Adjusting the share of P replaced by As to reach a target longitudinal speed of sound in LiZnP (half-Heusler)

We look for the share of P replaced by As at which LiZnP (half-Heusler) has a longitudinal speed of sound of 6.03 km/s. A result within 0.07 km/s of this counts as a match. All runs use PBEsol in VASP. The settings available to us are limited to 0, 25, 50, 75 and 100 %, so the search has to stay within these values.

To start, we run the calculation at 50 %. It gives 5.50 km/s.

We are too low so far. A single run does not show which way to go, so a second run at 25 % is needed. It gives 5.83 km/s.

If we draw a straight line through the last two results, it meets the target at roughly 10 %. We take the closest available setting, 0 %, and get 6.19 km/s.

Between 0 % and 25 % there is no further setting to try, and the target of 6.03 km/s falls between their results. Since neither lies within the tolerance, no setting matches. Of the two, 0 % comes closest, giving 6.19 km/s. Joining the two results by a straight line, we would reach the target at about 11 %.

The table below lists every run described above, in the order in which it was made.

| share replaced (%) | longitudinal speed of sound (km/s) |
|---|---|
| 50 | 5.50 |
| 25 | 5.83 |
| 0 | 6.19 |